## Identifying crystals of space group Pm with a target minimum optical phonon frequency

This study searches 15 crystals of space group Pm for a minimum optical phonon frequency of 141.6 cm⁻¹ within 4.0 cm⁻¹. Each candidate is evaluated in turn with PET-OMat-S as implemented in UPET 0.3.1.

Earlier calculations provide the bulk modulus for every candidate, as summarised in the following table.

```
candidate    bulk modulus (GPa)
ZrHf3Si3Ge               141.12
PtIr3Ge4                 163.69
Cd4Te2SeS                 40.07
GaIn2N3                  131.18
Co6Pd2Si7Ge              171.65
Al2AsP                    73.88
CoRuSiGe                 177.40
Ga3As3N8                  89.82
FeMoPbP                   89.53
Mn3WAs2P2                124.99
Si3Ge3Sn2                 57.69
PdRu3Ge4                 164.30
TaNbV2N4                 329.90
Ca2Ga3Ag3                 50.36
MgScGaSnN4               129.28
```

The choice of candidates is guided by the observation, from earlier results for crystals of space group Pm, that a higher bulk modulus tends to coincide with a higher minimum optical phonon frequency.

For the first candidate, Ga3As3N8, the calculated minimum optical phonon frequency is 71.3 cm⁻¹. Since the result lies below the target, the next candidate should have a higher bulk modulus. The choice is CoRuSiGe (177.40 GPa), giving 107.0 cm⁻¹. As this falls short of the target, a crystal with a higher bulk modulus is chosen next: TaNbV2N4, with 329.90 GPa, which gives 143.1 cm⁻¹. This crystal thus satisfies the target, and the search ends after three runs in total.